Using LDA in VASP 6.6.1, we go through 12 crystals that contain tin one by one, looking for a Fermi velocity of 11.2 ×10⁵ m/s within 0.3 ×10⁵ m/s. For the structures, we relied on a prior relaxation with PBEsol.

We already have the mean atomic mass for all candidates, as listed below.

```
candidate  structure  mean atomic mass (u)
CuAuSn2        P-3m1                124.48
CdSnTeSe         R3m                109.42
MoGeSnC         Pmm2                 74.83
MnNi2Sn      Heusler                 72.76
Zn2CdSn        F-43m                 90.47
CdAu2Sn        F-43m                156.26
Mg2CdSn        F-43m                 69.93
TiMoSnC         Pmm2                 68.63
GeSnPbC         P3m1                102.64
LiAuSn2        P-3m1                110.33
AlAu2Sn        P-6m2                134.91
TiSnSe          P3m1                 81.85
```

In earlier results for crystals that contain tin, the ones whose mean atomic mass is higher mostly have a Fermi velocity that is higher, so the mean atomic mass is a useful guide here.

First up is MoGeSnC, with a Fermi velocity of 4.5 ×10⁵ m/s. Too low a value calls for a higher mean atomic mass. The candidate CuAuSn2, with 124.48 u, is calculated next and gives 11.4 ×10⁵ m/s. This is the crystal we were looking for, so the search stops here.